Search over biaxial strain in the (111) plane for a target birefringence in AlN (zinc blende)

At which biaxial strain in the (111) plane does the birefringence of AlN (zinc blende) come to -0.015, within 0.001? We answer this with calculations using PBEsol in VASP 6.6.1. The setup permits runs at 0, +0.75, +1.5 and +2.25 %. No intermediate or further settings enter the calculation.

At 0 %, the first calculation yields 0.000.

An extreme setting opens the search, and its result exceeds the target. The remaining candidates therefore all lie on one side. The protocol now runs +0.75 % and records -0.007.

A straight line through the two latest runs points to about +1.61 %. The closest available setting, +1.5 %, returns -0.015.

This is close enough to the target of -0.015, and the protocol ends after three runs.